Selecting among crystals of space group Fm-3m by formation energy

Here the aim is to find, among 9 crystals of space group Fm-3m, one with a formation energy of -2.00 eV/atom, within 0.08 eV/atom. The calculations use RPA@r2SCAN in VASP and cover one candidate at a time. The structures used here come from an earlier relaxation with r2SCAN.

For each candidate, the known mean atomic mass is listed below.

```
candidate  mean atomic mass (u)
NbAg3                       104
Ti6AlSnC2                    46
Mg2TaAlO6                    35
Al7Ag                        37
InAu3                       176
Au3Sn                       177
Al7Pt                        48
Cu3Sn                        77
CaGe2PbO6                    49
```

Earlier results for crystals of space group Fm-3m show that those with a higher mean atomic mass mostly have a higher formation energy. This guides the choice.

NbAg3 is the first candidate. Its formation energy is 0.36 eV/atom. This is too high. So the next candidate should have a lower mean atomic mass. It is Mg2TaAlO6, with a mean atomic mass of 35 u. It gives -2.73 eV/atom. On a straight line through the last two points, the target lies at a mean atomic mass of about 51 u. CaGe2PbO6, with 49 u, is nearest among those left. Its result is -1.98 eV/atom. This crystal fits. Three runs were made in all.